The question is what share of Se replaced by Te brings the lattice parameter b of TiSe5 (Cmcm) to 13.42 Å, give or take 0.01 Å. It is settled by r2SCAN+D3(BJ) calculations in the unnamed plane-wave code. The available settings are 0, 3.33, 5 and 10 %, and no others.

At 5 %, the first calculation gives 13.54 Å. The value is above the target. With only one run the direction is unclear, so 3.33 % is tried next, giving 13.49 Å. A straight line through the two latest points meets the target at roughly 1.0 %. Next is 0 %, the nearest available, giving 13.42 Å. This is close enough, and the search ends.